## A search among point defects in crystals that contain mercury for a given change in volume per atom

One of 17 point defects in crystals that contain mercury with a change in volume per atom of -2.936 %, within a tolerance of 0.200 %, is sought. The candidates are calculated in turn with MACE-MPA-0, using MACE 0.3.16.

The table below lists the distance to the site's neighbours of the candidates, as obtained in earlier calculations.

| candidate | crystal structure | defect | mean distance to neighbours (Å) |
|---|---|---|---|
| HgPt3 | Cu3Au type | Au-doped, cell of 32 atoms | 2.85 |
| AlCuHg2S4 | I-4 | In-doped, cell of 40 atoms | 2.56 |
| ZnCdHgS3 | Cm | Se-doped, cell of 36 atoms | 2.65 |
| LiHg | CsCl type | Pb-doped, cell of 32 atoms | 2.95 |
| HgZnTe2 | P3m1 | 11.1% Bi | 3.05 |
| K4HgP2 | R-3m | Rb-doped, cell of 28 atoms | 3.67 |
| ZnHgTeS | R3m | N-doped, cell of 32 atoms | 2.20 |
| Zn3Hg3Te2Se3S | P31m | B-doped, cell of 36 atoms | 2.22 |
| HgTe | zinc blende | 25% Sb | 3.07 |
| Cd5HgTe3S3 | P3m1 | As-doped, cell of 36 atoms | 2.60 |
| MgZn3Hg2S6 | Cm | Ga-doped, cell of 24 atoms | 2.33 |
| HgCdSe2 | Pmn2_1 | 25% Al | 2.47 |
| ZnCd2HgS4 | P3m1 | 25% As | 2.67 |
| GaCuHg2Se4 | I-42m | Na-doped, cell of 32 atoms | 2.75 |
| Cd5Hg2Te6Se | Imm2 | Bi-doped, cell of 28 atoms | 2.87 |
| Mg2Hg2TeSe3 | P3m1 | Sb-doped, cell of 32 atoms | 2.74 |
| AgHgAsS3 | Cc | 16.7% Li | 2.52 |

The selection makes use of the observation, from earlier results for point defects in crystals that contain mercury, that a larger distance to the site's neighbours is mostly accompanied by a larger change in volume per atom.

For the first candidate, Sb-doped Mg2Hg2TeSe3, the calculation gives 0.209 %.

This result is too high, so a crystal with a smaller distance to the site's neighbours is taken next: Ga-doped MgZn3Hg2S6, with a distance to the site's neighbours of 2.33 Å. It gives 0.023 %.

To lower the result, a crystal with a smaller distance to the site's neighbours is required, and N-doped ZnHgTeS, with 2.20 Å, is selected. It gives -2.832 %.

This crystal meets the target of -2.936 % within the tolerance and is thus the one that was sought. The search required three runs.